**Setting the density of LaZnNi2 (P6_3/mmc) by biaxial strain in the (0001) plane**

I ran MACE-MPA-0 in MACE to find the biaxial strain in the (0001) plane at which LaZnNi2 (P6_3/mmc) reaches a density of 8.27 g/cm³. The tolerance was 0.02 g/cm³. Any run would have to use one of -2.4, -1.2, 0, +1.2 and +2.4 %.

Starting at 0 %, I got 8.06 g/cm³. The current value is too low. The relevant fact here is that stretching a crystal usually lowers its density. Following it, the next setting is -1.2 %. That run gives 8.17 g/cm³. From the last two runs, a linear estimate gives about -2.3 %. The closest available choice is -2.4 %. The result there is 8.28 g/cm³. This is close enough to 8.27 g/cm³. The search ends after three runs.